Objective: find the number of layers at which the band gap of SnSeS (P6_3mc) reaches 0.184 eV within 0.030 eV. Each run is an LDA calculation in GPAW 26.7.0. Structural relaxation was performed separately, with r2SCAN+D3(BJ). Runs are available only at the following settings: 1, 2, 3 and 4 layers.

The first run is made at 1 layer and gives 0.875 eV. First run: boundary setting, value too high. Consequently only one direction is open. The next run, with 3 layers, returns 0.403 eV.

The change was in the right direction but too small. Continuing to 4 layers gives 0.186 eV. The result agrees with the target of 0.184 eV within the tolerance. The search is complete after three runs.